**Finding the strain along [1-100] under uniaxial stress at which Si3Ge2Sn (P3m1) has the desired transverse strain**

At what strain along [1-100] under uniaxial stress does the transverse strain of Si3Ge2Sn (P3m1) reach 0.62 %, within 0.06 %? This is determined by calculations with GFN1-xTB in tblite. Runs may be made at -2, -1, +1 and +2 %. No other settings are possible.

The search begins at -1 %, with a result of 0.29 %. As a crystal that is stretched in one direction usually shrinks across it, and the present result is too low, the setting -2 % lies on the appropriate side. Its run gives 0.58 %. This value meets the tolerance, and no further runs are needed.